Finding the biaxial strain in the (0001) plane that gives CdZnS2 (R3m) the volume per atom we want

The question here is simple: which biaxial strain in the (0001) plane gives CdZnS2 (R3m) a volume per atom of 21.89 Å³, to within 0.04 Å³? We answer it step by step with Stillinger-Weber calculations in LAMMPS. Runs are possible at -3, -2, -1 and 0 %, and at no other settings in between or beyond these.

We begin at 0 %, which gives 22.16 Å³. With the value currently too high, we can use the fact that stretching a crystal usually gives it more volume. This points us to -2 %, which gives 21.59 Å³. A straight line through the last two runs reaches the target at about -0.9 %. The nearest setting available is -1 %, which gives 21.87 Å³. This is within the tolerance, so the search ends here.